Strain normal to the plane of Al3Pd2 (P-3m1) as a function of biaxial strain in the (11-20) plane

The aim is to find the biaxial strain in the (11-20) plane at which Al3Pd2 (P-3m1) has a strain normal to the plane of 2.473 % to within 0.200 %. Each run is a PBEsol calculation in VASP 6.6.1. Only -3, -1.5, +1.5 and +3 % can be used as settings for the runs.

We start at +1.5 % and obtain -1.243 %. The search moves to -3 %, because the value is too low and a crystal that is stretched in a plane usually gets thinner across it. The result there is 2.391 %. That matches the target of 2.473 % within the tolerance, and the search stops here.